### Searching crystals of space group Immm for a given formation energy

The search covers 11 crystals of space group Immm. For each candidate, VASP calculates the formation energy with PBE+U. The target is -0.55 eV/atom, with a tolerance of 0.09 eV/atom.

The following table lists the mean atomic mass of the candidates, which is already known.

| candidate | mean atomic mass (u) |
|---|---|
| Li2La2Cr3O10 | 35.75 |
| BaSrCr4O8 | 40.07 |
| Eu3Zn4Si4 | 75.43 |
| Fe2CoO3 | 36.44 |
| BaSrV2O7 | 39.89 |
| NdEu2Cd11 | 120.33 |
| Eu2TmGa8Ir3 | 114.81 |
| Gd2ErAl9Pt2 | 79.63 |
| Gd2LuRu4Ge4 | 107.66 |
| Eu3Co4Si4 | 73.09 |
| Mn6SnO8 | 38.42 |

For crystals of space group Immm, earlier results show a trend. Where the mean atomic mass is higher, the formation energy is mostly higher. The choice of candidates follows this trend.

BaSrV2O7 is calculated first. It gives -2.78 eV/atom. Since the value is too low, the next crystal needs a higher mean atomic mass. Eu2TmGa8Ir3 has a mean atomic mass of 114.81 u. Its calculated value is -0.50 eV/atom. This crystal is the one that was looked for. The search ends here.